## The mean nearest-neighbour distance of AlGa3O6 (R3) as a function of biaxial strain in the (10-10) plane, and where it meets the target

At what biaxial strain in the (10-10) plane does the mean nearest-neighbour distance of AlGa3O6 (R3) come to 1.8987 Å, within 0.0010 Å? Calculations with PBEsol in VASP will settle this. We should keep in mind that runs can only be made at the following settings: -1.6, -0.8, 0, +0.8 and +1.6 %.

The first run, at 0 %, gives 1.9076 Å. The value so far is too high. Since stretching a crystal usually moves its atoms apart, the next setting should lie on the side this indicates, and so we take -1.6 %, which gives 1.8892 Å. A straight line through the last two runs reaches the target at about -0.77 %. The nearest available setting is -0.8 %, and it gives 1.8984 Å. This result is within the tolerance, so the search is finished.